We determine the biaxial strain in the (0001) plane at which the volume per atom of InN (wurtzite) reaches 15.97 Å³ to within 0.02 Å³, using PBE calculations performed with CP2K. Runs could be performed exclusively at -2.25, -1.5, -0.75 and 0 %, and no intermediate settings were considered.

The first run, at 0 %, gives 16.29 Å³.

The value obtained so far is too high. Since stretching a crystal usually gives it more volume, the next run used -0.75 %, which gave 16.14 Å³.

From a linear estimate through the last two points, the target is expected near -1.60 %. We therefore run at -1.5 %, the closest available setting, and obtain 15.98 Å³.

With this result inside the tolerance, the search is complete after three runs in total.